Among 13 nitrogen interstitials, we look for one with a defect formation energy of 4.24 eV, within 0.20 eV. Each candidate is calculated in turn, using PBEsol in the unnamed plane-wave code. We already have the maximum shift of a host atom for each candidate from previous calculations:

| candidate | crystal structure | defect | max. shift of a host atom (Å) |
|---|---|---|---|
| ThLuAl6 | P-6m2 | N interstitial, cell of 25 atoms | 0.1 |
| NiB | Cmcm | N interstitial, cell of 25 atoms | 0.6 |
| Y3Au4 | R-3 | N interstitial, cell of 29 atoms | 0.3 |
| GaInN2 | P3m1 | N interstitial, cell of 37 atoms | 0.6 |
| Cu3Sn | P6_3/mmc | N interstitial, cell of 25 atoms | 0.3 |
| ScNi2 | cubic Laves | N interstitial, cell of 25 atoms | 0.5 |
| RuO2 | Pa-3 | N interstitial, cell of 25 atoms | 0.7 |
| AlGaPN | Pmn2_1 | N interstitial, cell of 33 atoms | 0.5 |
| TiNbC | P3m1 | N interstitial, cell of 28 atoms | 0.2 |
| BN | wurtzite | N interstitial, cell of 37 atoms | 0.6 |
| HfH2 | I4/mmm | N interstitial, cell of 25 atoms | 0.1 |
| WMo7N8 | Pmm2 | N interstitial, cell of 33 atoms | 0.8 |
| NbW2CN2 | C2 | N interstitial, cell of 25 atoms | 0.6 |

We choose with a rule drawn from earlier results for nitrogen interstitials: a larger maximum shift of a host atom mostly means a higher defect formation energy.

The first candidate is the N interstitial in Y3Au4, with a defect formation energy of -0.48 eV.

Since this falls short, we choose a candidate with a larger maximum shift of a host atom, namely the N interstitial in NiB (0.6 Å). Its result is 4.22 eV.

The search is therefore over: this crystal meets the requirement.